This search looks for the strain along [1-100] under uniaxial stress that gives WMo3Se8 (P-6m2) a minimum direct gap of 1.330 eV, allowing 0.004 eV. All runs are done in Quantum ESPRESSO with LDA. Before these calculations, all structures had been relaxed with PBE+D3(BJ). Only the settings -1, -0.5, 0, +0.5 and +1 % are accessible to the calculations.

The first run, at 0 %, gives 1.369 eV. Too high. A second run at +0.5 % is needed to see which way the value moves. It gives 1.348 eV. A straight line through the two latest results gives about +0.93 %. The nearest setting that can be used is +1 %. It gives 1.328 eV. The result matches 1.330 eV within the tolerance. The search ends here.